The task is to find, among 9 crystals of space group P6/mmm, one whose maximum zone-centre phonon frequency without LO shift equals 157 cm⁻¹ within 30 cm⁻¹. Calculations with PBEsol in VASP are done one candidate at a time.

Each candidate's volume per atom is available from earlier calculations. These values appear in the table that follows.

```json
[
  {"candidate": "PtPb", "volume per atom (Å³)": 23.0},
  {"candidate": "Li3As", "volume per atom (Å³)": 21.3},
  {"candidate": "Li3N", "volume per atom (Å³)": 10.9},
  {"candidate": "VB2", "volume per atom (Å³)": 7.7},
  {"candidate": "CrB2", "volume per atom (Å³)": 7.4},
  {"candidate": "LaAu2", "volume per atom (Å³)": 23.3},
  {"candidate": "LiGa2", "volume per atom (Å³)": 16.3},
  {"candidate": "LaCu5", "volume per atom (Å³)": 15.2},
  {"candidate": "Li3P", "volume per atom (Å³)": 19.4}
]
```

Earlier results for crystals of space group P6/mmm show a pattern. Those with a larger volume per atom mostly have a lower maximum zone-centre phonon frequency without LO shift. This guides the choice of candidates.

1. The starting candidate is LiGa2. The value obtained is 264 cm⁻¹.
2. The result lies above the target. We therefore turn to a crystal with a larger volume per atom: Li3P, at 19.4 Å³. Its value is 550 cm⁻¹.
3. Against expectation, Li3P moved away from the target. The volume per atom is a useful guide, but not a complete one. We proceed. A candidate with a larger volume per atom was needed because the result was too high. LaAu2, with 23.3 Å³, gave 137 cm⁻¹.

The target is reached with LaAu2, at 137 cm⁻¹. In total, three runs were needed.